We sought, among 14 crystals that contain manganese, a crystal with a transverse speed of sound of 3.8 km/s, within 0.1 km/s. The transverse speed of sound was calculated for one candidate at a time with HSE06 in the unnamed code. The table below lists the candidates together with their mean atomic mass, which is known in advance.

```
candidate    structure  mean atomic mass (u)
TiMnIrGe         F-43m                    92
SrMnWO6           P312                    47
ZrMnIrGe         F-43m                   103
Sr2MnO3           Immm                    46
SrMnTeO6          P312                    41
CaMnF6           Fm-3m                    26
MgMnF6           Fm-3m                    24
MnCd2Re5Ge4       Cmmm                   125
Mn2Al           I4/mmm                    46
Sr4MnCuO6         C2/m                    47
HfMnIrGe         F-43m                   125
MnCoRhGe         F-43m                    72
MnZnF6           Fm-3m                    29
SrMnSO6           P312                    30
```

Among crystals that contain manganese, a higher mean atomic mass has in earlier results mostly gone with a lower transverse speed of sound. The selection of candidates was guided accordingly.

We began with SrMnWO6, obtaining a transverse speed of sound of 2.9 km/s.

As the result falls short of the target, we turned to MgMnF6, whose mean atomic mass is lower (24 u). The calculated value is 3.8 km/s.

Its value matches the target of 3.8 km/s within the tolerance, so this is the crystal being looked for.